# Finding the biaxial strain in the (0001) plane that gives Mg4TeSeS2 (P3m1) a set volume per atom

This section looks at the volume per atom of Mg4TeSeS2 (P3m1). We look for the biaxial strain in the (0001) plane where it equals 25.565 Å³, within 0.040 Å³. All runs use PBEsol in GPAW. The runs are limited to -2, -1, 0, +1 and +2 %.

The first result, at 0 %, is 25.829 Å³. The result was too high, so the setting had to change. From physics, stretching a crystal usually gives it more volume. This points to -1 %, which gave 25.589 Å³. So the target of 25.565 Å³ is met within the tolerance. It took two runs.